We are looking for a crystal among 13 films that contain oxygen whose electron affinity is 4.037 eV, to within 0.200 eV. Each candidate is calculated with PBE0@PBE in GPAW, one after the other. Before these calculations, the structures had already been relaxed with PBE. For each candidate, the band gap is known from previous calculations, as listed below.

```
candidate,crystal structure,film,band gap (eV)
SiO2(0001),P3_121,9.2 Å,6.3
Ge3SO5(001),–,"11 Å, S at the surface",3.5
Cd2As2O7(110),C2/m,16.7 Å,4.2
SiCO4(010),Cc,3.9 Å,8.7
LaNbO4(001),I4_1/a,5.9 Å,7.1
Y2SeO2(11-20),P-3m1,7.7 Å,3.9
TaNO(001),P2_1/c,10.3 Å,3.8
CaO(110),rock salt,10.2 Å,4.3
KLaPdO3(100),C2/m,6.5 Å,2.8
Mg2ZnO3(010),Immm,4.3 Å,4.7
GeSnO4(100),Cmmm,16.3 Å,2.7
SnSiO4(010),Cmmm,6.5 Å,3.9
HfSiO4(110),I4_1/amd,11.7 Å,7.0
```

For films that contain oxygen, previous results suggest that the band gap and the electron affinity tend to move in opposite directions: a larger band gap mostly means a smaller electron affinity. The search makes use of this.

1. A first run for Y2SeO2(11-20) yields 1.555 eV.
2. The result is below the target, which points to a crystal with a smaller band gap. Next is GeSnO4(100) (2.7 eV), giving 6.876 eV.
3. A linear estimate from the two most recent results gives a band gap of about 3.3 eV. The nearest remaining crystal is Ge3SO5(001), with 3.5 eV, and it gives 4.645 eV.
4. A straight line through the last two results puts the target at a band gap of about 3.7 eV. Of the remaining candidates, TaNO(001) (3.8 eV) comes nearest, and it gives 4.228 eV.

This crystal meets the target within the tolerance, so no further candidates were needed after four runs.